**Tuning the shortest interatomic distance of ZnS (wurtzite) through the isotropic strain**

To find where the shortest interatomic distance of ZnS (wurtzite) equals 2.49 Å within 0.01 Å, we vary the isotropic strain and calculate each setting with PBE in the unnamed plane-wave code. We compute this quantity only at -1.69, -1.24, 0 and +5.88 %.

The first run, at -1.24 %, gives 2.33 Å. The value so far is too low. Since stretching the lattice lengthens the bonds, the next run uses +5.88 %, which gives 2.49 Å. This result lies within the tolerance, and the search ends.